## Matching a required mean nearest-neighbour distance within crystals that contain iron

A mean nearest-neighbour distance of 1.885 Å, to within 0.030 Å, is sought among 10 crystals that contain iron. One candidate at a time is calculated with LDA in SIESTA.

Each candidate is listed with its mean atomic mass, which is known beforehand.

| candidate | structure | mean atomic mass (u) |
|---|---|---|
| Hf2NbFeO8 | Cmm2 | 53 |
| FeCo2Ni | P2/m | 58 |
| Fe4Co | I4/mmm | 56 |
| TaFe3 | Cu3Au type | 87 |
| FeCoNi2B4 | Pm | 34 |
| NbFeIr2O8 | Imm2 | 55 |
| TiFe2O4 | spinel | 32 |
| FePd | CsCl type | 81 |
| FeCoNiPt | Pmmm | 92 |
| Fe2SeO | R-3m | 52 |

Earlier results for crystals that contain iron show that a higher mean atomic mass mostly goes with a larger mean nearest-neighbour distance. This is used to guide the choice of candidates.

For Fe2SeO, the first candidate, a mean nearest-neighbour distance of 2.198 Å is calculated. As the value lies above the target, TiFe2O4 is selected, having a lower mean atomic mass of 32 u. It gives 1.896 Å. The target, 1.885 Å, is met by this crystal, which is therefore the one sought.